### Search among crystals of space group C2 that contain tin for a wanted band gap

Using GPAW 26.7.0 with PBEsol, the band gap was computed candidate by candidate to find which of 12 crystals of space group C2 that contain tin comes to 0.435 eV within 0.060 eV.

For reference, the table below lists the mean nearest-neighbour distance of all candidates, taken from earlier calculations.

| candidate | mean nearest-neighbour distance (Å) |
|---|---|
| Cd4GeSn3As8 | 2.57 |
| Si3Ge5Sn2 | 2.45 |
| SiSnS4 | 2.20 |
| Zn2SnPbSb2As2 | 2.56 |
| Si5Ge6Sn | 2.42 |
| Tl2CuAgSn4P8 | 2.43 |
| CuAgHgSnTe4 | 2.63 |
| SiGe3Sn2N8 | 1.85 |
| Mg2Ag4GeSnSe8 | 2.52 |
| Ge2SnS6 | 2.26 |
| Si2Ge3SnN8 | 1.79 |
| In4AgAuSn4 | 2.84 |

Among crystals of space group C2 that contain tin, a larger mean nearest-neighbour distance has mostly gone with a smaller band gap in earlier results, and the choice of candidates follows this trend.

The first candidate is SiSnS4, with a calculated band gap of 1.603 eV.

The value lies above the target. The search therefore moves to CuAgHgSnTe4, whose mean nearest-neighbour distance of 2.63 Å is larger, and obtains 0.000 eV.

Joining the last two results by a straight line gives an estimated mean nearest-neighbour distance of about 2.51 Å, and Mg2Ag4GeSnSe8, with 2.52 Å, is the closest candidate left. Its result is 0.284 eV.

From a straight line through the two most recent results, the target corresponds to a mean nearest-neighbour distance of roughly 2.46 Å. The nearest remaining candidate, Si3Ge5Sn2 (2.45 Å), gives 0.424 eV.

Because this result lies within the tolerance, this crystal is the one sought, identified after four runs.